## Matching a chosen minimum direct gap within crystals of space group R32

Of 11 crystals of space group R32, one is sought whose minimum direct gap is 4.27 eV, within 0.08 eV. Runs use LDA in VASP 6.6.1, one candidate after another. The structures used here were relaxed in advance at the PBE level. Each candidate's mean atomic mass is known beforehand. The values are as follows.

```
candidate	mean atomic mass (u)
MgHfAl2O6	35.3
ScAlO3	24.0
CaHfAl2O6	36.9
YScO3	36.4
HfAl2PbO6	53.6
ScGaO3	32.5
BaHfAl2O6	46.6
ScBiO3	60.4
NaLiNb2O6	31.2
SrHfAl2O6	41.6
SrTi2SnO6	39.8
```

Among crystals of space group R32, a higher mean atomic mass has mostly gone with a smaller minimum direct gap in earlier results. The search uses this as a guide, within crystals of space group R32.

The first candidate is ScBiO3, with a minimum direct gap of 2.24 eV.

Since the value is too low, CaHfAl2O6 is chosen for its lower mean atomic mass of 36.9 u. Its result is 3.69 eV.

A straight line through the two latest results meets the target at a mean atomic mass of about 27.5 u. ScAlO3 (24.0 u) is the nearest still untried, and it gives 4.33 eV.

That result meets the target of 4.27 eV, and the search stops after three runs.